Goal: a maximum atomic spin moment of 3.892 μB, with a tolerance of 0.060 μB. Candidates: 13 films that contain iron. Method: PBEsol in SIESTA 5.4.2, one crystal per run.

For each candidate, earlier calculations have already given the mean nearest-neighbour distance:

| candidate | crystal structure | film | mean nearest-neighbour distance (Å) |
|---|---|---|---|
| FeRu2Si(110) | Heusler | 8.3 Å | 2.486 |
| FeNi2(110) | – | 7 Å, Fe at the surface | 2.390 |
| Mn2FeNi(110) | P4mm | 3.5 Å | 2.405 |
| CrFeNiO3(001) | – | 13 Å, Cr at the surface | 2.078 |
| FeCo(010) | – | 10 Å, Fe at the surface | 2.398 |
| Fe2Co(100) | Fmmm | 5.6 Å | 2.334 |
| KFe2As2(101) | I4/mmm | 7.1 Å | 2.511 |
| FeNiF4(010) | Cmmm | 13.4 Å | 2.006 |
| LaFe2BiP(101) | – | 7 Å, Bi at the surface | 2.432 |
| FeCoNi(11-20) | P3m1 | 4.9 Å | 2.364 |
| FeNi2Pt(110) | Pmmm | 4.2 Å | 2.428 |
| Fe3Ni2(110) | I4/mmm | 5.3 Å | 2.430 |
| HfFeCo2(110) | – | 9 Å, Fe at the surface | 2.442 |

For films that contain iron, a larger mean nearest-neighbour distance has mostly come with a smaller maximum atomic spin moment in earlier results, and the choice uses this.

A first run on Fe3Ni2(110) returns a maximum atomic spin moment of 3.021 μB.

Too low. A crystal with a smaller mean nearest-neighbour distance comes next: Fe2Co(100), at 2.334 Å. It gives 3.043 μB.

To bring the value up, the next candidate has a smaller mean nearest-neighbour distance: CrFeNiO3(001) (2.078 Å). It returns 3.570 μB.

The last result is below the target, so the search moves to a smaller mean nearest-neighbour distance. FeNiF4(010), with 2.006 Å, gives 3.869 μB.

Done in four runs: this crystal is the one that was looked for.